## Controlling the transverse speed of sound of PbSe (rock salt) with the share of Se replaced by S

Our aim is a transverse speed of sound of 1.864 km/s for PbSe (rock salt), within 0.009 km/s, by choosing the share of Se replaced by S. We find the right setting through PBE calculations done with GPAW. Calculations can be run only at the settings 0, 25, 50, 75 and 100 %.

The first run, at 0 %, gives 1.831 km/s. Since the first run sat at an extreme setting and gave too low a value, only one direction is left to search. The next run used 25 %. It gave 1.869 km/s.

The result is within the tolerance of the target value, so no further runs are needed. In total the search took two runs. To hit 1.864 km/s exactly, interpolation between the runs suggests a setting of about 21.7 %.